Here 11 crystals of space group C2 are searched for a volume per atom of 15.4 Å³, within 0.5 Å³. PBE runs in VASP take them one after another.

Each candidate comes with a known mean atomic mass, as follows:

| candidate | mean atomic mass (u) |
|---|---|
| LiSe4 | 65 |
| Be2S5 | 25 |
| Zn5BeSe6 | 67 |
| CuH8 | 8 |
| AlN | 20 |
| HfSi2O6 | 37 |
| BaZr2O5 | 50 |
| Be4Se3 | 39 |
| Zn4S3O | 47 |
| Si3B5 | 17 |
| CaH5 | 8 |

In earlier results on crystals of space group C2, mean atomic masses and volumes per atom mostly rise together: a higher mean atomic mass, a larger volume per atom. That guides the choice. Starting with Be4Se3 gives 18.2 Å³. To bring the value down, the next candidate has a lower mean atomic mass: Be2S5 (25 u). It returns 17.3 Å³. The last result is above the target, so the search moves to a lower mean atomic mass. Si3B5, with 17 u, gives 10.9 Å³. Linear estimate from the last two results: a mean atomic mass near 23 u. Of the remaining candidates, AlN, at 20 u, comes nearest. Result: 16.0 Å³. The search ends without a match. Judging by the results so far and the rule behind the search, the wanted crystal should have a mean atomic mass between 17 u and 20 u. None of the untried candidates falls in that range. The closest result was that of AlN, at 16.0 Å³.